## Na2S3 (Cmc2_1): lattice parameter c controlled by share of S replaced by Se

Question: at which share of S replaced by Se does the lattice parameter c of Na2S3 (Cmc2_1) reach 6.96 Å, within 0.01 Å? Calculations with r2SCAN in GPAW answer it. Only the settings 0, 66.7, 83.3 and 100 % are available for runs.

First run: 0 %, giving 6.80 Å. Since the first run sat at one end of the range and came out too low, only the settings on the opposite side are left. 83.3 % is next and gives 7.02 Å. By a straight line through the last two points, the target lies at about 61 %. 66.7 % is nearest and gives 6.96 Å. This lies within the tolerance of the target, so no further run is needed. Total: three runs.

In order, the runs were as follows.

| share replaced (%) | c (Å) |
|---|---|
| 0 | 6.80 |
| 83.3 | 7.02 |
| 66.7 | 6.96 |